Among 10 crystals of space group Cm, which one has a band gap of 0.793 eV, to within 0.050 eV? Candidates are calculated one after the other with PBEsol+D3(BJ) in VASP. The atomic positions and cell parameters were fixed at the result of a preceding relaxation with r2SCAN.

The mean atomic mass is already known for each candidate and is listed in the following table.

```
candidate,mean atomic mass (u)
AlGaIn2Sb3As,95.8
Zn4Cd2Te3S3,80.4
MgZnCdO3,41.7
GaAlP2,39.7
CaMg2ZnCd2O6,39.6
AlGaIn2AsN3,55.4
Zn4Cd2Se3S3,68.3
Ba3SrCu4O8,55.1
Al4GaAs5,55.2
AlGa4As5,68.0
```

In earlier results for crystals of space group Cm, those with a higher mean atomic mass have mostly shown a smaller band gap. The search makes use of this relation when selecting candidates. The first candidate is Al4GaAs5, whose band gap comes out as 1.334 eV. Being above the target, this result points to a crystal with a higher mean atomic mass. Zn4Cd2Se3S3, whose mean atomic mass is 68.3 u, gives 0.954 eV. This is too high, so a crystal with a higher mean atomic mass is chosen next: Zn4Cd2Te3S3, with a mean atomic mass of 80.4 u. It gives 0.449 eV. The search ends without a match. Based on the results so far and the rule that guided the search, the wanted crystal should have a mean atomic mass between 68.3 u and 80.4 u, but none of the remaining candidates falls in that interval. After three runs, the closest result was that of Zn4Cd2Se3S3, at 0.954 eV.